At what shear strain between [001] and [110] does the minimum direct gap of AlN (rock salt) reach 5.652 eV, within 0.010 eV? Calculations with PBE+D3(BJ) in Quantum ESPRESSO answer this. All calculations start from structures that had been relaxed with PBEsol. The settings that can be computed are 0, +1.2, +2.4 and +3.6 %.

First run: 5.471 eV at +2.4 %.

The result is too low. With only one point, the direction is unknown. A second run at 0 % gives 5.658 eV. This is within the tolerance of the target. The search ends.